The aim here is to identify, among 9 crystals of space group P4/mbm, a crystal whose formation energy equals -2.91 eV/atom within 0.09 eV/atom. Candidates are calculated one after another with PBEsol in GPAW. Previous calculations supply the following values of the mean nearest-neighbour distance for the candidates.

| candidate | mean nearest-neighbour distance (Å) |
|---|---|
| Y2Pd2Pb | 2.8449 |
| SrTiO3 | 2.1082 |
| Sr2HfTiO6 | 2.1112 |
| MoTeO6 | 1.8944 |
| NaNbO3 | 2.0791 |
| K3SiBr7 | 2.7861 |
| Sr2HfSnO6 | 2.1635 |
| V2Al5 | 2.6681 |
| SrNbO3 | 2.1448 |

In earlier results for crystals of space group P4/mbm, the mean nearest-neighbour distance and the formation energy mostly rise together, those with a larger mean nearest-neighbour distance having a higher formation energy. This serves as a guide to the choice.

1. For Sr2HfTiO6, the first candidate, the calculation yields -3.31 eV/atom.
2. The result lies below the target. A candidate with a larger mean nearest-neighbour distance is therefore selected, namely Sr2HfSnO6, at 2.1635 Å, and its calculation yields -2.87 eV/atom.

This identifies the crystal sought, and the search concludes after two runs.